### Tuning the mean nearest-neighbour distance of BaSrTi2O6 (P4/mmm) by strain along [001] under uniaxial stress

For BaSrTi2O6 (P4/mmm), we want the strain along [001] under uniaxial stress at which its mean nearest-neighbour distance equals 2.155 Å within 0.001 Å. Runs with PBE in VASP 6.6.1 settle this. The settings available for the runs were -1.5, -0.75, 0, +0.75 and +1.5 %, and no others.

The first run, at 0 %, gives 2.146 Å. The value so far is too low. Since stretching a crystal usually moves its atoms apart, the next setting should lie on the side that corrects this, so we try +1.5 %, which gives 2.154 Å. With this result inside the tolerance, we can stop the search.